At which biaxial strain in the (0001) plane does Si7Ge (R3m) reach a volume per atom of 20.00 Å³, within 0.05 Å³? We determine this by Tersoff calculations with LAMMPS 22 Jul 2025. The runs can only be carried out at the following settings: -1.6, -0.8, 0, +0.8 and +1.6 %.

Run 1 is made at -1.6 %. Result: 19.87 Å³. Known from physics: stretching a crystal usually gives it more volume. With the current value too low, the search moves to 0 % and obtains 20.34 Å³. The last two runs, joined by a straight line, point to roughly -1.16 %. At -0.8 %, the nearest setting available, the result is 20.10 Å³. Result of the search: no setting found. Neighbouring settings -1.6 % and -0.8 % give values on either side of the target of 20.00 Å³, and both are outside the tolerance. Closest setting: -0.8 %, at 20.10 Å³. Linear estimate for the target: about -1.15 %.